The task is to determine the strain along [001] under uniaxial stress that brings the minimum direct gap of HfGeO4 (Cmmm) to 1.531 eV ± 0.005 eV, by calculations with PBE in CP2K. Results can be obtained at -2.4, -1.6, -0.8 and 0 %, but not at intermediate settings.

Run one is made at 0 % and gives 1.461 eV. A value too low at the extreme setting leaves settings on one side only. Of these, -0.8 % comes next. Its result is 1.497 eV.

A linear estimate from the last two results puts the target near -1.56 %. The closest setting available, -1.6 %, gives 1.533 eV. This is within the tolerance, and the search ends.